Among 12 crystals of four elements, one with an effective hole mass within 0.030 mₑ of 0.403 mₑ is sought. Calculations with r2SCAN in the unnamed plane-wave code are run for one candidate at a time. All structures were first relaxed with PBE, and these relaxed structures were used here. The table below lists the band gap of each candidate, taken from earlier calculations.

| candidate | structure | band gap (eV) |
|---|---|---|
| YScAl2O6 | P4/mmm | 2.15 |
| Al3Ga2As2P3 | Cm | 1.86 |
| Al3Ga2InAs6 | P1 | 1.20 |
| ZrTiPb2O6 | P4mm | 2.84 |
| In8TeSeS6 | Cm | 1.54 |
| BaMgSeO | Pm | 2.42 |
| Al3Ga2BN6 | Cm | 3.74 |
| Al5Ga4In3As12 | P1 | 1.04 |
| LuYTa2O8 | P2 | 4.65 |
| SiGe4SnN8 | R3m | 1.82 |
| Ca2TaSbO6 | I4/m | 1.90 |
| MgZnSi2P4 | P2_1 | 1.78 |

Earlier results for crystals of four elements show that those with a larger band gap mostly have a larger effective hole mass. This guides the choice of candidates.

For Al3Ga2InAs6, the first candidate, the result is 0.217 mₑ. The result falls short of the target. Moving to a larger band gap, the next candidate is MgZnSi2P4 (1.78 eV), which gives 0.411 mₑ. Here the search is complete. This is the crystal that matches 0.403 mₑ.